Here the strain along [100] under uniaxial stress is varied until the volume per atom of TiTaNb2C4 (P2/m) lies within 0.010 Å³ of 11.293 Å³. Every run uses MACE-MPA-0 and the program MACE. We are restricted to the settings 0, +1.5, +3 and +4.5 %, since runs are possible at these and at no others.

We begin at 0 % and obtain 11.048 Å³. As the current value is too low and stretching a crystal usually gives it more volume, the search moves to +1.5 %. This gives 11.129 Å³. A linear estimate from the last two runs puts the target at roughly +4.5 %. The nearest setting we can use is +4.5 %, and there the result is 11.297 Å³. The value is now close enough to 11.293 Å³, and no further runs are needed.

The runs described above are listed in the table below, in the order in which they were carried out.

| strain (%) | volume per atom (Å³) |
|---|---|
| 0 | 11.048 |
| 1.5 | 11.129 |
| 4.5 | 11.297 |